The strain along [0001] under uniaxial stress at which SnC (P6_3mc) reaches a target band gap

To find where the band gap of SnC (P6_3mc) equals 0.518 eV within 0.010 eV, we vary the strain along [0001] under uniaxial stress and calculate each setting with LDA in VASP. We use crystal structures that were previously relaxed with PBE. We compute this quantity only at -1.2, 0, +1.2 and +2.4 %.

At 0 %, the calculation yields 0.715 eV.

The value exceeds the target. Since one run does not reveal the direction, we calculate a second point at -1.2 % and obtain 0.747 eV.

We reverse direction and run at +1.2 %, because the last step led away from the target, and obtain 0.621 eV.

The straight line through the two most recent points crosses the target at roughly +3.2 %. Running at +2.4 %, as close as the settings allow, gives 0.516 eV.

With this value inside the tolerance around the target of 0.518 eV, the search concludes.